Which of 16 crystals of three elements has a band gap of 1.82 eV, within 0.20 eV? We calculated the band gap with LDA in VASP 6.6.1, one candidate at a time. We took the structures from earlier relaxations with r2SCAN. The mean atomic mass of each candidate is known and given in the table.

```
candidate  structure  mean atomic mass (u)
ZrTiO4          P2/c                 33.85
LuGa5Co       P4/mmm                 83.22
Zn2SO         Pmc2_1                 44.70
SrZn3Ga         I4mm                 70.70
Cd2HgTe3          Pm                134.70
LuNbO4         P-4m2                 55.31
MgMoN2      P6_3/mmc                 37.07
ScNbO4         P-4m2                 33.64
GeC3O8            C2                 19.72
ZrMoN2          R-3m                 53.80
TaAlO4        Cmc2_1                 45.32
SiSnP2         I-42d                 52.19
Al3GaO6          R-3                 24.67
InAlN2            Cm                 42.45
ZnGeO3           R3c                 37.20
Y2HfO5          Cmcm                 54.54
```

For crystals of three elements, earlier results show that the band gap is mostly smaller where the mean atomic mass is higher. The search made use of this.

1. For SrZn3Ga, the first candidate, the band gap is 0.00 eV.
2. The value is too low. The next candidate, InAlN2, has a lower mean atomic mass of 42.45 u and gives 1.23 eV.
3. A straight line through the last two results points to a mean atomic mass near 28.90 u. The nearest candidate left is Al3GaO6 (24.67 u), and it gives 4.88 eV.
4. The linear estimate for the mean atomic mass is 39.58 u. Among those left, ZnGeO3 is closest, at 37.20 u. Its value is 1.79 eV.

The result is within the tolerance, so the search ends with this crystal after four runs.